This search determines which of 13 crystals that contain silver reaches a density of 12.20 g/cm³ within 0.30 g/cm³. The density is obtained with PET-OMAD-S in UPET, for one candidate per run. For guidance, the previously known mean atomic mass of each candidate is listed.

```
candidate    structure  mean atomic mass (u)
Mg5Zn5Ag2           Pm                  55.3
CuAg3       Cu3Au type                  96.8
AlAgSi          P4/nmm                  54.3
MgInAgSn         F-43m                  91.4
TaAg3       Cu3Au type                 126.1
NaAgS             Cmcm                  54.3
CoAgO2            R-3m                  49.7
CaHfAg2Sn4      P4/mmm                 113.6
MgAg3           I4/mmm                  87.0
LiAg2Ge        Heusler                  73.8
AgMo3       Cu3Au type                  98.9
NbAg3S4          P-43m                  68.1
AgO           P4_2/mmc                  61.9
```

Among crystals that contain silver, a higher mean atomic mass has mostly gone with a higher density in earlier results. The next candidate is chosen on this basis.

1. The search begins with CoAgO2, which gives 7.72 g/cm³.
2. Since the value falls short of the target, the search moves to a higher mean atomic mass. CuAg3, at 96.8 u, gives 10.46 g/cm³.
3. To raise the result, TaAg3 is chosen, whose mean atomic mass is higher (126.1 u). Its value is 12.34 g/cm³.

The value lies within the tolerance around the target of 12.20 g/cm³, so this crystal is the one sought.